## Biaxial strain in the (10-10) plane as a control on the minimum optical phonon frequency of AlAgS2 (P3m1)

I now ask what biaxial strain in the (10-10) plane brings the minimum optical phonon frequency of AlAgS2 (P3m1) to 50.3 cm⁻¹, allowing a tolerance of 0.6 cm⁻¹. To find out, I carried out a series of PBEsol calculations in the unnamed plane-wave code. Calculations are available only at the following settings: -1, -0.5, 0, +0.5 and +1 %.

I started the search at -0.5 %, where the value comes out as 48.5 cm⁻¹. Being below the target, this result calls for a second run to establish the direction. At 0 % I obtain 46.5 cm⁻¹.

Drawing a straight line through the two most recent points, I expect the target at about -0.95 %. The nearest setting I can use is -1 %, giving 49.9 cm⁻¹. That is close enough to 50.3 cm⁻¹, and the search is complete.

The table below lists all the runs described above, in the order in which I made them.

| strain (%) | min. optical phonon at Γ (cm⁻¹) |
|---|---|
| -0.5 | 48.5 |
| 0 | 46.5 |
| -1 | 49.9 |